## Which of the films that contain tin has the wanted ionisation energy?

Here the question is which of 12 films that contain tin reaches an ionisation energy of 4.745 eV, give or take 0.080 eV. The ionisation energy is computed for one candidate at a time, with r2SCAN in VASP 6.6.1. Earlier calculations provide the band gap of all candidates, listed here.

<table>
<tr><th>candidate</th><th>crystal structure</th><th>film</th><th>band gap (eV)</th></tr>
<tr><td>Si5Sn(11-20)</td><td>P3m1</td><td>6.0 Å, H-capped</td><td>1.70</td></tr>
<tr><td>Rb2SnBr6(111)</td><td>Fm-3m</td><td>12.3 Å</td><td>1.93</td></tr>
<tr><td>MgSnAs2(110)</td><td>I-42d</td><td>8.6 Å</td><td>1.11</td></tr>
<tr><td>SiGeSn(11-20)</td><td>P3m1</td><td>6.2 Å, H-capped</td><td>1.59</td></tr>
<tr><td>Sn2SbBr(11-20)</td><td>P-6m2</td><td>4.3 Å</td><td>0.56</td></tr>
<tr><td>TiSnS4(110)</td><td>Imma</td><td>7.5 Å</td><td>0.88</td></tr>
<tr><td>SnS2(110)</td><td>I-42d</td><td>8.1 Å</td><td>2.03</td></tr>
<tr><td>SiGeSnN4(010)</td><td>P2_1/m</td><td>6.3 Å</td><td>0.99</td></tr>
<tr><td>SrAlSnH(11-20)</td><td>P3m1</td><td>4.5 Å</td><td>0.52</td></tr>
<tr><td>SnPb2Se3(100)</td><td>Immm</td><td>8.5 Å</td><td>1.17</td></tr>
<tr><td>Sn3Te2Se(11-20)</td><td>P-3m1</td><td>4.4 Å</td><td>1.22</td></tr>
<tr><td>Mg2SnS3(10-10)</td><td>P-3m1</td><td>6.6 Å</td><td>2.60</td></tr>
</table>

We can use a trend from earlier results for films that contain tin: those with a larger band gap mostly show a higher ionisation energy.

We start with SnS2(110), which gives 6.775 eV.

The value is too high. Sn2SbBr(11-20), whose band gap is smaller at 0.56 eV, comes next and gives 4.722 eV.

This matches the target of 4.745 eV within the tolerance, so this crystal is the one we were looking for, found after two runs.